### Candidates for a given band gap among crystals that contain aluminium

It is to be found which of 13 crystals that contain aluminium reaches a band gap of 0.714 eV to within 0.100 eV. For this, PBEsol+D3 calculations in SIESTA are run on one candidate at a time. Relaxation of the crystal structures was carried out earlier with PBEsol. The mean atomic mass of each candidate is already known and is listed below.

```json
[
  {"candidate": "Al3Ga2Sb4As", "structure": "R3m", "mean atomic mass (u)": 78},
  {"candidate": "AlB2N3", "structure": "I-4m2", "mean atomic mass (u)": 15},
  {"candidate": "AlGaIn4Sb6", "structure": "Cm", "mean atomic mass (u)": 107},
  {"candidate": "GaAlN2", "structure": "P-4m2", "mean atomic mass (u)": 31},
  {"candidate": "LiAlS2", "structure": "P3m1", "mean atomic mass (u)": 25},
  {"candidate": "Mg2Al3GaO8", "structure": "Cm", "mean atomic mass (u)": 23},
  {"candidate": "LaAl2BiO6", "structure": "P4_2/mcm", "mean atomic mass (u)": 50},
  {"candidate": "Al3B2SbAs4", "structure": "Cm", "mean atomic mass (u)": 52},
  {"candidate": "Al4GaP5", "structure": "R3m", "mean atomic mass (u)": 33},
  {"candidate": "GaAlSb2", "structure": "P-4m2", "mean atomic mass (u)": 85},
  {"candidate": "AlGa5P6", "structure": "Cm", "mean atomic mass (u)": 47},
  {"candidate": "AlGa5In2P8", "structure": "P3m1", "mean atomic mass (u)": 53},
  {"candidate": "Al2GaP2N", "structure": "Cm", "mean atomic mass (u)": 33}
]
```

The selection is guided by a trend seen in earlier results for crystals that contain aluminium: where the mean atomic mass is higher, the band gap is mostly smaller. A first calculation was made for AlGaIn4Sb6, giving 0.000 eV. The value is too low. The search moves to a lower mean atomic mass. For GaAlSb2, with 85 u, the result is 0.524 eV. Drawing a straight line through the last two results gives a mean atomic mass of about 77 u for the target. Among those left, Al3Ga2Sb4As (78 u) is nearest, and it yielded 0.332 eV. The result for Al3Ga2Sb4As moved away from the target, against the rule of thumb, so the mean atomic mass is evidently not all that counts. The search was continued. To bring the result up, a candidate with a lower mean atomic mass is needed. The next calculation is for AlGa5In2P8, with a mean atomic mass of 53 u, and gives 0.713 eV. This is the crystal that was looked for, and no further candidates are examined. In total, four runs were required.